# Identifying a crystal of suitable formation energy among crystals that contain nitrogen

Which of 8 crystals that contain nitrogen has a formation energy of −1.66 eV/atom, within 0.06 eV/atom? The formation energy is calculated with LDA in Quantum ESPRESSO 7.5 for one candidate at a time.

Earlier calculations give the mean nearest-neighbour distance of each candidate, listed in the following table.

```
candidate         mean nearest-neighbour distance (Å)
YScN2 (P4/mmm)                                   2.32
TaNbVN3 (P3m1)                                   2.13
LiSi2N3 (Cmc2_1)                                 1.76
CdSnN2 (R3m)                                     2.07
HfRu2MoN2 (P4mm)                                 2.05
BN (P-6m2)                                       1.44
HfNb5N6 (R32)                                    2.18
Nb2VN3 (P-6m2)                                   2.13
```

Within crystals that contain nitrogen, earlier results link a larger mean nearest-neighbour distance to a smaller value of formation energy in most cases. The candidates are chosen accordingly.

The first candidate is HfRu2MoN2, with a formation energy of −0.05 eV/atom. To bring the value down, the next candidate is YScN2, with a larger mean nearest-neighbour distance of 2.32 Å. Its result is −2.14 eV/atom. A straight line through the last two results places the target at a mean nearest-neighbour distance of about 2.26 Å. Of the remaining candidates, HfNb5N6 comes closest with 2.18 Å, and it gives −1.66 eV/atom. The crystal therefore meets the requirement, and no further candidate is examined.